Here the aim is to adjust the share of Cl replaced by Br until the density of Cs2SnCl6 (Fm-3m) comes within 0.040 g/cm³ of 3.806 g/cm³. Each run is a calculation with r2SCAN in GPAW 26.7.0. The available settings are limited to 0, 33.3, 66.7, 83.3 and 100 %, and the answer must be sought among these.

A first calculation is made at 0 %. The result is 3.479 g/cm³.

With the first run at an end of the range and its result too low, the remaining candidates lie on one side. 33.3 % is run next and gives 3.789 g/cm³.

Since this value is close enough to the target of 3.806 g/cm³, the search is complete. It took two runs.